**HfTiSe4 (C2/m): setting the mean nearest-neighbour distance through the choice of biaxial strain in the (001) plane**

The aim was a mean nearest-neighbour distance of 2.574 Å for HfTiSe4 (C2/m), to within 0.001 Å, by adjusting the biaxial strain in the (001) plane. The calculations used PBE+D3(BJ) in VASP 6.6.1. The available settings are limited to -2.25, -1.5, -0.75 and 0 %, so the answer has to be taken from among these.

At 0 %, the calculation gives 2.583 Å.

Because stretching a crystal usually moves its atoms apart, and the current value is too high, the appropriate next step is -0.75 %. The run there gives 2.581 Å.

That moved toward the target without reaching it. Continuing in the same direction to -2.25 % gave 2.574 Å.

This agrees with 2.574 Å within the tolerance, so no further runs are needed.

Below is a summary of every run mentioned above, listed in the order in which it was made.

```
strain (%)  mean nearest-neighbour distance (Å)
0                                         2.583
-0.75                                     2.581
-2.25                                     2.574
```